The question was which of these 10 single layers has a maximum atomic spin moment of 3.4 μB, give or take 0.1 μB. I ran the candidates one by one with r2SCAN+D3(BJ) in VASP.

Below is what earlier calculations give for the mean nearest-neighbour distance of each candidate.

```
candidate  mean nearest-neighbour distance (Å)
CrSiTe3                                 2.5209
CrGeTe3                                 2.5844
Ga2NiS4                                 2.2593
VClO                                    2.0987
VF4                                     1.8127
TiCl3                                   2.4186
CuCl2                                   2.2784
VSnSe2S2                                2.4684
MnBi2Te4                                2.9852
CoO2                                    1.8569
```

For single layers, earlier results show a clear trend. A larger mean nearest-neighbour distance usually means a larger maximum atomic spin moment. So I picked candidates with that in mind.

The first candidate was CoO2. Its maximum atomic spin moment came out at 0.7 μB. The result was below the target. So I went to a larger mean nearest-neighbour distance and chose CrGeTe3 (2.5844 Å). That gave 3.3 μB. That matches 3.4 μB within the tolerance. This is the one. It took two runs.